The search looks among 13 crystals that contain gallium for one with a mean nearest-neighbour distance of 2.16 Å, within 0.03 Å. Each candidate is calculated in turn with revPBE+D3(BJ) in GPAW. Each candidate's mean atomic mass is known beforehand, as listed below.

```json
[
  {"candidate": "GaSb", "structure": "zinc blende", "mean atomic mass (u)": 95.74},
  {"candidate": "AlGaBi2", "structure": "P3m1", "mean atomic mass (u)": 128.67},
  {"candidate": "Al2GaSb3", "structure": "P3m1", "mean atomic mass (u)": 81.49},
  {"candidate": "AlGaBiSb", "structure": "P3m1", "mean atomic mass (u)": 106.86},
  {"candidate": "Al2GaP3", "structure": "P3m1", "mean atomic mass (u)": 36.10},
  {"candidate": "GaAlSb2", "structure": "P3m1", "mean atomic mass (u)": 85.06},
  {"candidate": "Ga2AsP", "structure": "Pmn2_1", "mean atomic mass (u)": 61.34},
  {"candidate": "GaBi", "structure": "zinc blende", "mean atomic mass (u)": 139.35},
  {"candidate": "Ga2TeSe", "structure": "R3m", "mean atomic mass (u)": 86.50},
  {"candidate": "GaAs", "structure": "rock salt", "mean atomic mass (u)": 72.32},
  {"candidate": "AlGaH6", "structure": "Imma", "mean atomic mass (u)": 12.84},
  {"candidate": "Al2GaAs3", "structure": "P3m1", "mean atomic mass (u)": 58.08},
  {"candidate": "Ga2PN", "structure": "P3m1", "mean atomic mass (u)": 46.11}
]
```

The search was guided by earlier results for crystals that contain gallium. In these, the mean nearest-neighbour distance is mostly larger where the mean atomic mass is higher.

1. The search starts with Ga2AsP. The result is 2.39 Å.
2. The result is above the target. So the next candidate has a lower mean atomic mass: Al2GaP3, at 36.10 u. It gives 2.35 Å.
3. This exceeds the target. AlGaH6 is chosen next, since its mean atomic mass of 12.84 u is lower. The result is 1.73 Å.

Of the values computed in three runs, the one for Al2GaP3 (2.35 Å) came closest. By those results and the search rule, the wanted crystal should have a mean atomic mass between 12.84 u and 36.10 u. No untried candidate falls there, so the search ends without a result.